I ask at which biaxial strain in the (001) plane the density of RuSb2 (Pnnm) reaches 9.052 g/cm³, within 0.030 g/cm³, and answer it with TPSS calculations in VASP. Only the settings -2, -1, 0, +1 and +2 % are open to calculation.

A first calculation at 0 % yields 8.915 g/cm³. Because stretching a crystal usually lowers its density, a value that is too low tells me which side to search. I choose −1 % and obtain 9.047 g/cm³. This meets the target of 9.052 g/cm³ within the tolerance, so no further run is needed.